Which of the crystals of space group P-3m1 that contain selenium has the mean nearest-neighbour distance we want?

We search 12 crystals of space group P-3m1 that contain selenium for one with a mean nearest-neighbour distance of 2.7270 Å, allowing 0.0200 Å either way. Each candidate is calculated on its own, with vdW-DF-C09 in SIESTA. Before we start, the table shows the known mean atomic mass of every candidate.

| candidate | mean atomic mass (u) |
|---|---|
| Ga2Ge2Se5 | 75.5 |
| Al2Se3 | 58.2 |
| In2Se3 | 93.3 |
| Ge5Se6S4 | 64.3 |
| Sc2GeSb2Se7 | 79.9 |
| BiSe | 144.0 |
| Pb3Te2Se | 159.3 |
| Sn3Te2Se | 115.1 |
| GeSnSe4 | 84.5 |
| Sb2Se3 | 96.1 |
| HfSeS | 96.5 |
| Sc2Ge2Se5 | 70.0 |

Earlier results tell us something useful about crystals of space group P-3m1 that contain selenium: when the mean atomic mass is higher, the mean nearest-neighbour distance is mostly larger as well. This guides which candidate we pick.

Our first candidate, GeSnSe4, gives 2.6904 Å.

Since the result is too low, the next candidate should have a higher mean atomic mass. We take In2Se3 (93.3 u) and get 2.7279 Å.

That is the crystal we wanted. The search ends here.